Goal: find the biaxial strain in the (0001) plane at which the mean nearest-neighbour distance of Ta4Nb3C7 (R3m) equals 2.224 Å to within 0.001 Å. Method: PET-OMat-S calculations in UPET. The available settings are -2, -1, 0, +1 and +2 %. Values between them cannot be run.

Starting at 0 %, the calculation gives 2.234 Å.

At this point the result is too high. It is known that stretching a crystal usually moves its atoms apart. Applying this, the next setting is −2 %, and the run gives 2.219 Å.

A straight line through the last two runs reaches the target at about −1.3 %. The nearest available setting is −1 %, and it gives 2.226 Å.

No available setting meets the tolerance. The settings −2 % and −1 % are neighbours, and the target of 2.224 Å falls between their results. Of these, −1 % comes closest, with 2.226 Å. Linear interpolation between them places the target at about −1.3 %.

For reference, the runs described so far are given below in the order of calculation.

```
strain (%)  mean nearest-neighbour distance (Å)
0                                         2.234
−2                                        2.219
−1                                        2.226
```